# Screening films that contain indium for a target electron affinity

This workflow searches 10 films that contain indium for one whose electron affinity equals 3.64 eV to within 0.03 eV, calculating candidates one after another with PBEsol in VASP.

Each candidate's band gap has been calculated before, and the table below summarizes these results.

| candidate | crystal structure | film | band gap (eV) |
|---|---|---|---|
| GaInN2(11-20) | P3m1 | 10.1 Å | 0.728 |
| AlGaInN3(010) | Cm | 9.7 Å | 1.191 |
| Al2InAs2P(100) | I-4m2 | 4.1 Å | 1.528 |
| Al3GaIn2N6(10-10) | – | 9 Å, In at the surface | 1.182 |
| GaInAs2(11-20) | R3m | 4.2 Å | 1.536 |
| In3Sb2P(11-20) | P3m1 | 6.7 Å | 0.301 |
| In2IBr(010) | Amm2 | 4.6 Å | 1.829 |
| LiInTe2(11-20) | P3m1 | 11.3 Å | 0.929 |
| InCuSe2(110) | I-42d | 8.2 Å | 0.680 |
| Ga2In2Sb3As(11-20) | – | 9 Å, As at the surface | 1.014 |

For films that contain indium, a larger band gap has mostly been found together with a smaller electron affinity in earlier results. The search uses this to decide which candidate to calculate next. Starting the search, Al2InAs2P(100) is calculated first and gives 3.77 eV. Since the result lies above the target, a crystal with a larger band gap is taken next: GaInAs2(11-20), at 1.536 eV, which gives 3.66 eV. Since the result lies within the tolerance around the target of 3.64 eV, this crystal is the one sought, and the search is complete.